The search covers 11 crystals of three elements, with a target mean nearest-neighbour distance of 2.35 Å and a tolerance of 0.03 Å. The mean nearest-neighbour distance of one candidate at a time is calculated with PBEsol in VASP 6.6.1.

The mean atomic mass of each candidate is already known and is listed below.

```json
[
  {"candidate": "Zn5Se2S3", "structure": "Cm", "mean atomic mass (u)": 58.1},
  {"candidate": "LaMg2Pt9", "structure": "R-3m", "mean atomic mass (u)": 161.9},
  {"candidate": "La3YO6", "structure": "Pm", "mean atomic mass (u)": 60.2},
  {"candidate": "ZrVC2", "structure": "P-6m2", "mean atomic mass (u)": 41.5},
  {"candidate": "NiPd2Sn", "structure": "P4/mmm", "mean atomic mass (u)": 97.6},
  {"candidate": "Co5NiRu2", "structure": "P4/mmm", "mean atomic mass (u)": 69.4},
  {"candidate": "AlPS4", "structure": "I-4", "mean atomic mass (u)": 31.0},
  {"candidate": "Sc4Al3N7", "structure": "R-3m", "mean atomic mass (u)": 25.6},
  {"candidate": "NaSbO3", "structure": "Pnma", "mean atomic mass (u)": 38.5},
  {"candidate": "Zr3TiO8", "structure": "Pmmm", "mean atomic mass (u)": 37.5},
  {"candidate": "Mg3SeS2", "structure": "R3", "mean atomic mass (u)": 36.0}
]
```

As a guide, earlier data on crystals of three elements show that the mean nearest-neighbour distance is mostly larger for those whose mean atomic mass is higher. First, Sc4Al3N7 is calculated. Its mean nearest-neighbour distance is 2.14 Å. The result is too low. The next candidate, Zn5Se2S3, has a higher mean atomic mass (58.1 u) and gives 2.34 Å. The result agrees with the target of 2.35 Å within the tolerance. The search ends with this crystal.